## Which of the crystals that contain manganese has the wanted Fermi velocity?

The goal here is to find, among 13 crystals that contain manganese, a crystal with a Fermi velocity of 5.88 ×10⁵ m/s, within 0.10 ×10⁵ m/s. Each candidate is calculated separately with LDA in GPAW. We start from the mean nearest-neighbour distance of each candidate, which earlier calculations have already provided:

| candidate | structure | mean nearest-neighbour distance (Å) |
|---|---|---|
| MnFePt | P3m1 | 2.40 |
| MnCrGe2 | Heusler | 2.52 |
| MnIr | P4/mmm | 2.57 |
| MnAlCu2 | Heusler | 2.50 |
| MnPd | CsCl type | 2.63 |
| MnPdSb | half-Heusler | 2.62 |
| MnCoSb | half-Heusler | 2.45 |
| Mn3Ge | Cu3Au type | 2.52 |
| MnCo2 | CdI2 type | 2.38 |
| MnAl3 | Cu3Au type | 2.67 |
| MnAlPd2 | Heusler | 2.61 |
| MnCoIrGe | F-43m | 2.53 |
| MnCrGa2 | Heusler | 2.53 |

In earlier results for crystals that contain manganese, the mean nearest-neighbour distance and the Fermi velocity mostly rise together, so a larger mean nearest-neighbour distance points to a higher Fermi velocity. This guides the choice. We begin with MnCoIrGe. Its Fermi velocity comes out as 4.39 ×10⁵ m/s. Too low. The next choice is MnAlPd2, with a larger mean nearest-neighbour distance of 2.61 Å, and it yields 5.89 ×10⁵ m/s. Since this is close enough to 5.88 ×10⁵ m/s, we have found the crystal and stop here after two runs.